Finding the strain along [010] under uniaxial stress that gives SrSnO3 (Pnma) the density we want

Our goal here is a density of 6.075 g/cm³ for SrSnO3 (Pnma), within 0.004 g/cm³. We vary the strain along [010] under uniaxial stress and calculate each setting with PBE in VASP. The settings we can actually compute are -1, 0, +1 and +2 %, and that is the full list.

The first run, at −1 %, gives 6.154 g/cm³. Right now we are too high. Here the physics helps: stretching a crystal usually lowers its density. That points us to 0 %, which gives 6.127 g/cm³. Fitting a straight line to the last two results, we land at roughly +1.9 %. The closest setting is +2 %, and there we get 6.073 g/cm³. We now hit 6.075 g/cm³ within the tolerance, which finishes the search after three runs.